We look for an effective electron mass of 0.438 mₑ, within 0.030 mₑ, among 16 crystals that contain yttrium. The effective electron mass is calculated with TPSS in VASP 6.6.1, one candidate at a time. The structures used here come from an earlier relaxation with PBEsol.

Here is the band gap of each candidate, as found in earlier calculations.

| candidate | band gap (eV) |
|---|---|
| YAl3O6 (R3) | 5.20 |
| Y3BiSeSO4 (Amm2) | 2.14 |
| Rb2LuYMg8Sb8 (C2/m) | 0.35 |
| Y2ScAlO6 (R-3) | 4.60 |
| Y2ScGaN4 (R-3m) | 0.58 |
| Y3Sc2InN6 (Cm) | 0.48 |
| Y3BiSe2O4 (Amm2) | 1.85 |
| YPO4 (P6_222) | 5.92 |
| Y3Ga2InN6 (Cm) | 1.62 |
| YAl2GaN4 (P-42m) | 1.84 |
| Lu2YAlO6 (I4/m) | 2.87 |
| Y3AlIn2N6 (P31m) | 0.73 |
| YSc2AlO6 (P-6m2) | 3.78 |
| Y3BiS2O4 (Amm2) | 2.44 |
| YTaO4 (P2/c) | 4.13 |
| Y2Al3In3N8 (R-3m) | 1.50 |

Earlier results for crystals that contain yttrium link the two properties: a larger band gap mostly comes with a larger effective electron mass. This holds for crystals that contain yttrium, and we use it to guide the choice.

First candidate: Y2ScGaN4. Its effective electron mass is 0.301 mₑ.

The result is too low. We move to a larger band gap and take Y2Al3In3N8 (1.50 eV). It gives 0.444 mₑ.

The search is over after two runs: this crystal is the one we were looking for.